### Which of the crystals with the rock-salt structure that contain nitrogen has the wanted elastic constant C12

One candidate at a time, PBE calculations in GPAW give the elastic constant C12 of 8 crystals with the rock-salt structure that contain nitrogen until one reaches 104.07 GPa, within 2.00 GPa. Below, the formation energy of each candidate, taken from earlier calculations.

```
candidate  formation energy (eV/atom)
TaN                           −0.8331
TiN                           −1.6962
YN                            −1.7190
AlN                           −1.1807
VN                            −0.9286
ScN                           −1.9170
InN                            0.3260
HfN                           −1.6773
```

The choice rests on earlier results for crystals with the rock-salt structure that contain nitrogen. There, the elastic constant C12 is mostly higher where the formation energy is higher.

Starting with HfN gives 112.05 GPa.

To bring the value down, the next candidate has a lower formation energy: ScN (−1.9170 eV/atom). It returns 104.68 GPa.

The search ends here, after two runs. This crystal is the one sought.